Target: minimum optical phonon frequency of TaNbP2 (Imm2) equal to 154.8 cm⁻¹, within 0.7 cm⁻¹. The biaxial strain in the (001) plane needed is found from rev-vdW-DF2 calculations in CP2K. Runs are possible only at the following settings: 0, +1, +2 and +3 %.

At +3 %, 141.1 cm⁻¹ is obtained. With the first value too low and the first setting already at the edge of the range, all remaining candidates lie on one side. The run at +2 % followed, giving 147.5 cm⁻¹. By a straight line through the two latest results, the target lies at about +0.9 %. The run at +1 %, nearest to it, gives 153.3 cm⁻¹. The value moved toward the target without reaching it. At 0 %, further along, 156.9 cm⁻¹ is obtained. The search ends without a match. 0 % and +1 % are adjacent settings whose results bracket the target of 154.8 cm⁻¹, yet both fall outside the tolerance. +1 % comes closest, at 153.3 cm⁻¹. Linear interpolation between them gives about +0.6 % for the target.